Crystals of space group I-4 screened for a prescribed band gap

From a set of 12 crystals of space group I-4, a crystal with a band gap of 2.7 eV, allowing a deviation of 0.1 eV, is to be found. Each candidate is calculated individually in VASP 6.6.1 at the LAK level.

For each candidate, the volume per atom obtained in earlier calculations is shown below.

```
candidate  volume per atom (Å³)
ZnAlGaSe4                 25.24
Ga2CdSe4                  27.43
SiGeO4                    15.41
Sr2WTeO8                  15.05
BeSeO4                    12.85
LiAgB2S4                  15.98
K2BaGeO4                  20.40
SnSiO4                    17.87
WPb2TeO8                  15.71
BeTeO4                    14.88
Ca2WTeO8                  13.37
Ba2WTeO8                  17.24
```

The choice of candidates is guided by earlier results for crystals of space group I-4, in which a larger volume per atom mostly goes with a smaller band gap.

A first calculation is made for K2BaGeO4, yielding 3.2 eV.

The last result exceeds the target. A candidate with a larger volume per atom is therefore calculated: ZnAlGaSe4 (25.24 Å³), which yields 2.8 eV.

This crystal is therefore accepted as the one looked for, and the search is concluded.